Using VASP with PBEsol, a series of runs for MgAl2O4 (spinel) was made to locate the biaxial strain in the (001) plane that gives a minimum optical phonon frequency of 249.70 cm⁻¹ to within 0.80 cm⁻¹. Only the settings -4.5, -3, -1.5 and 0 % were accessible in the calculations.

A value of 254.30 cm⁻¹ is obtained in the first run, at 0 %. At the outermost setting the value already exceeded the target, which leaves settings on one side only. Of these, -1.5 % is run next, with a result of 250.22 cm⁻¹. The result meets the target of 249.70 cm⁻¹ within the tolerance, which ends the search.